The target was a transverse strain of 0.223 % for Si3Sn3N8 (Pm), within 0.050 %, reached by varying the strain along [001] under uniaxial stress. The calculations used HSE06 in VASP 6.6.1. Runs were possible only at -1.6, -0.8, +0.8 and +1.6 %.

A first calculation at +0.8 % returned −0.227 %. It is known that a crystal that is stretched in one direction usually shrinks across it. Because the current value was too low, −0.8 % was chosen next. It gave 0.252 %.

The tolerance was met at this point, and the search for 0.223 % was complete. Interpolated between runs, the setting for exactly 0.223 % was about −0.703 %.